# Finding the thickness of a film with (110) faces at which ZnO (rock salt) has the desired minimum direct gap

Runs with HSE06 in VASP were used to locate the thickness of a film with (110) faces at which the minimum direct gap of ZnO (rock salt) equals 1.547 eV to within 0.001 eV. The crystal structures were relaxed with r2SCAN beforehand, and these calculations use those geometries. Calculations can only be done at 6, 9, 12.1 and 15.1 Å.

A first calculation at 9 Å returns 1.550 eV. Too high, and one result says nothing about the direction. The next run, at 15.1 Å, gives 1.713 eV. The direction was wrong. A run on the other side, at 6 Å, gives 1.547 eV. This is close enough to 1.547 eV, and the search ends after three runs.

Below is each run in turn, in the same order as in the text above.

| thickness (Å) | minimum direct gap (eV) |
|---|---|
| 9 | 1.550 |
| 15.1 | 1.713 |
| 6 | 1.547 |